Which of 13 bismuth-doped crystals has a substitution energy of 2.6 eV, to within 0.3 eV? I answer it with r2SCAN+rVV10 in the unnamed plane-wave code, one candidate after another. We already have the distance to the site's neighbours for every candidate from earlier calculations. They are:

| candidate | crystal structure | defect | mean distance to neighbours (Å) |
|---|---|---|---|
| Sr4SnO6 | R-3c | Bi-doped, cell of 44 atoms | 2.2424 |
| InGe2SbTe5 | P3m1 | Bi-doped, cell of 36 atoms | 3.1015 |
| Ta2O5 | C2/c | Bi-doped, cell of 28 atoms | 2.0833 |
| Ag3SeNO3 | R3c | Bi-doped, cell of 32 atoms | 2.0530 |
| Zr3TiTe7Se | P3m1 | Bi-doped, cell of 36 atoms | 2.9915 |
| GeSb2Te3S | R3m | Bi-doped, cell of 28 atoms | 2.9854 |
| ThGeSe | I4/mmm | Bi-doped, cell of 30 atoms | 3.1009 |
| Ga3Se2S | P3m1 | Bi-doped, cell of 36 atoms | 2.6472 |
| ZnAg2I4 | Pmn2_1 | Bi-doped, cell of 28 atoms | 3.1479 |
| WMoTe4 | P-6m2 | Bi-doped, cell of 24 atoms | 2.8613 |
| Ge4Sb2Te7 | R-3m | Bi-doped, cell of 52 atoms | 2.9444 |
| Mg3Zn2O5 | I4/mmm | Bi-doped, cell of 50 atoms | 2.3086 |
| ThRh2Si2 | I4/mmm | Bi-doped, cell of 25 atoms | 2.6858 |

Among bismuth-doped crystals, a larger distance to the site's neighbours mostly goes with a lower substitution energy, according to earlier results. That guides which candidate I try.

First comes Bi-doped InGe2SbTe5. Its substitution energy is 0.7 eV. Too low, so I move to a smaller distance to the site's neighbours. Bi-doped WMoTe4 has 2.8613 Å and comes out at 1.7 eV. Going by a straight line through the last two results, the target lies near a distance to the site's neighbours of 2.6451 Å. The closest remaining candidate is Bi-doped Ga3Se2S, at 2.6472 Å, which gives 2.7 eV. It falls within the tolerance, so this crystal is the one, found after three runs.